Progress report: strain along a shortest lattice vector under uniaxial stress and the minimum direct gap of Sb2Te2Se (single layer)

I am looking for the strain along a shortest lattice vector under uniaxial stress at which the minimum direct gap of Sb2Te2Se (single layer) comes to 0.993 eV (within 0.006 eV), using r2SCAN in GPAW 26.7.0. The crystal structures used here had already been relaxed with PBE before I ran these calculations. Runs are possible only at 0, +1, +2 and +3 %, so the answer has to come from these settings.

At 0 % I get 1.059 eV. Since the first value, taken at one end of the available settings, was too high, the remaining candidates all lie on a single side. Next comes +1 %, and it gives 1.037 eV. On a linear estimate through the last two runs, the target lies at about +3.0 %. I used +3 %, the nearest available, and obtained 0.943 eV. The linear estimate from the last two runs is about +1.9 %. At +2 %, the nearest setting I can use, the result is 0.995 eV. This result lies within the tolerance, and I ended the search at this point.